Picking, from crystals that contain cadmium, a crystal with a chosen effective electron mass

Problem: which of 9 crystals that contain cadmium has an effective electron mass of 0.144 mₑ, within 0.007 mₑ? The effective electron mass is calculated for one candidate at a time with TASK in GPAW 26.7.0. Structural relaxation was not part of these runs: it had been done before with PBEsol.

For each candidate, the band gap from earlier calculations is listed here.

| candidate | structure | band gap (eV) |
|---|---|---|
| KLiCdTe2 | I-4m2 | 2.814 |
| Cd2Hg2SeS3 | P3m1 | 0.897 |
| Cd2HgTe2Se | I-4m2 | 1.055 |
| MgCdSeS | P3m1 | 3.349 |
| Zn2Cd2SeS3 | P3m1 | 2.732 |
| CdHg2Te2S | Imm2 | 0.481 |
| Zn2Cd2TeSe3 | P3m1 | 1.924 |
| BeCd2SeS2 | Imm2 | 3.101 |
| ZnCd3Te4 | Cm | 2.087 |

Among crystals that contain cadmium, earlier results show that the effective electron mass is mostly larger where the band gap is larger. This rule guides the search. We begin with CdHg2Te2S and obtain 0.053 mₑ. Too low, then. Next is ZnCd3Te4, whose band gap of 2.087 eV is larger, and it yields 0.143 mₑ. That result matches the target of 0.144 mₑ, and the search stops after two runs.